Among 13 crystals of space group R-3m that contain sulfur, one with a density of states near the Fermi level of 0.46 states/eV per atom, within 0.02 states/eV per atom, was sought. Candidates were calculated one after another with PBEsol, using VASP 6.6.1.

Below, each candidate is listed with its mean nearest-neighbour distance, taken from earlier calculations.

| candidate | mean nearest-neighbour distance (Å) |
|---|---|
| Co3Pb2S2 | 2.309 |
| TiS | 2.405 |
| Al2TeS | 2.682 |
| Cd5TeS4 | 2.730 |
| LiTiS2 | 2.468 |
| TaVS2 | 2.462 |
| MnCoS2 | 2.347 |
| HfTiS4 | 2.469 |
| ZrSiS4 | 2.442 |
| Zn3PtSiS2 | 2.360 |
| Ta2CS | 2.289 |
| Cd2TeS | 2.808 |
| NbInS4 | 2.548 |

Among crystals of space group R-3m that contain sulfur, a larger mean nearest-neighbour distance had mostly gone with a lower density of states near the Fermi level in earlier results. The choice was guided by this.

The first candidate was Cd2TeS, whose density of states near the Fermi level came out as 0.25 states/eV per atom.

A candidate with a smaller mean nearest-neighbour distance was needed because the result was too low. Al2TeS, with 2.682 Å, gave 0.42 states/eV per atom.

To raise the value, NbInS4 was calculated next, its mean nearest-neighbour distance being 2.548 Å and thus smaller. The result was 0.47 states/eV per atom.

The search ended here, since this was the crystal that had been sought.